For KTaO3 (cubic perovskite), we search for the shear strain between [001] and [110] that gives a maximum zone-centre phonon frequency without LO shift of 546.9 cm⁻¹ within 1.0 cm⁻¹, calculating each setting with r2SCAN in the unnamed code. Keep in mind that calculations are available only at 0, +1.8, +3.6 and +5.4 %, so the answer has to be one of these settings.

Starting at +5.4 %, we find 555.3 cm⁻¹. Result of the first run, at an extreme setting: too high. Settings on one side are therefore excluded, and +3.6 % is run next. It gives 547.1 cm⁻¹. That is close enough to the target of 546.9 cm⁻¹, and the search ends after two runs.